At which biaxial strain in the (001) plane does the mean nearest-neighbour distance of In3Sb2As (I-4m2) reach 2.7496 Å, within 0.0010 Å? Calculations with PBEsol in VASP 6.6.1 are used to answer this question. Calculations are available only at the following settings: 0, +0.75, +1.5 and +2.25 %.

The search begins at 0 %, where the result is 2.7435 Å. It is well established that stretching a crystal usually moves its atoms apart. As the current result was too low, the setting +1.5 % was the sensible next choice, and it returned 2.7563 Å.

Drawing a straight line through the last two points places the target near +0.71 %. The run is made at +0.75 %, the nearest possible setting, and returns 2.7497 Å. The value is acceptably close to 2.7496 Å, and no further runs are required.